The lattice parameter c of Si3Ge5 (P3m1) is to be brought to 12.762 Å, within 0.005 Å, by choosing the pressure. The calculations use LAMMPS 22 Jul 2025 with Tersoff. Calculations can be done at 0, 0.5, 1, 1.5 and 2 GPa and at no other setting.

At 0.5 GPa, the first run gives 12.836 Å. It is known that pressure usually shortens the lattice parameters. With the current value too high, the search continues at 1.5 GPa, which yields 12.788 Å.

A straight line through the two latest results crosses the target near 2.04 GPa. The closest available setting is 2 GPa, and it yields 12.764 Å. With this value the target of 12.762 Å is met, and no further run is needed.